Finding the biaxial strain in the (001) plane at which V6Cu2CO (P4/mmm) reaches a target density

Target: a density of 6.107 g/cm³ for V6Cu2CO (P4/mmm), with a tolerance of 0.020 g/cm³. We vary the biaxial strain in the (001) plane and calculate each case with PBE in VASP. The settings we can actually compute are -1.5, 0, +1.5 and +3 %, and no others.

The first run, at +1.5 %, gives 6.222 g/cm³.

The current value is too high, and stretching a crystal usually lowers its density. So the next run uses +3 %. The result is 6.104 g/cm³.

That is inside the tolerance. No further runs are needed.